Selecting from crystals of space group I4/mmm by mean nearest-neighbour distance

Target: a mean nearest-neighbour distance of 2.4723 Å ± 0.0400 Å, sought among 13 crystals of space group I4/mmm. Each candidate is a separate PET-OMat-S calculation in UPET. For reference, the mean atomic mass of every candidate is given below.

```
candidate    mean atomic mass (u)
Cd2SnTe3                   121.05
YAl8Cu4                     43.00
ZrBe12                      15.34
Mn2FeCoNi12                 58.06
MgCu2                       50.47
CaN2                        22.70
SrLaBi                     145.17
BaCu2As2                    82.85
Zr2AlN3                     41.91
Sr2VO4                      41.45
Hf2TaC3                     95.66
Ti3Cu4                      56.83
Na3BrCl2                    36.63
```

The choice was guided by earlier results for crystals of space group I4/mmm: where the mean atomic mass is higher, the mean nearest-neighbour distance is mostly larger as well.

The search begins with Sr2VO4, whose mean nearest-neighbour distance comes out at 2.1134 Å. The value is below the target, so BaCu2As2 is chosen for its higher mean atomic mass of 82.85 u. Its result is 2.6663 Å. Taking the last two results as points on a straight line places the target at a mean atomic mass near 68.32 u. With 58.06 u, Mn2FeCoNi12 is the nearest remaining candidate. It gives 2.4833 Å. The result lies within the tolerance, which makes this the crystal being looked for.